**Al2GaInSbAs3 (Cm): finding the thickness of a film with (010) faces that gives the wanted ionisation energy**

Question: at which thickness of a film with (010) faces does the ionisation energy of Al2GaInSbAs3 (Cm) reach 6.02 eV, within 0.02 eV? Calculations with PBE0@PBE in GPAW 26.7.0 are used to find out. Relaxation of the structures was done separately, with r2SCAN, before the runs listed here. The available settings are 4.2, 6.2, 8.3 and 10.4 Å, and no others can be run.

Starting at 8.3 Å, the calculation gives 5.74 eV. Since the value is too low and the trend is unknown, a test run follows at 6.2 Å: 5.78 eV. The step helped but fell short. Next is 4.2 Å, with 6.03 eV. That is within the tolerance of the target, so the search stops here.

Below are the runs, in the order they were done.

| thickness (Å) | ionisation energy (eV) |
|---|---|
| 8.3 | 5.74 |
| 6.2 | 5.78 |
| 4.2 | 6.03 |